The aim is to find the strain along [1-100] under uniaxial stress at which BaTiO3 (P6_3/mmc) has a density of 5.733 g/cm³ (tolerance 0.006 g/cm³). Calculations were run with PBE in the unnamed code. The available settings are limited to -2, -1, 0, +1 and +2 %.

The first run, at 0 %, gives 5.750 g/cm³. The value so far is too high. Since stretching a crystal usually lowers its density, the next run used +1 %, which gave 5.720 g/cm³. No setting meets the target. The results for the neighbouring settings 0 % and +1 % lie either side of 5.733 g/cm³, but neither falls within the tolerance. The closer of the two is +1 %, at 5.720 g/cm³, and a straight line between them reaches 5.733 g/cm³ at about +0.6 %.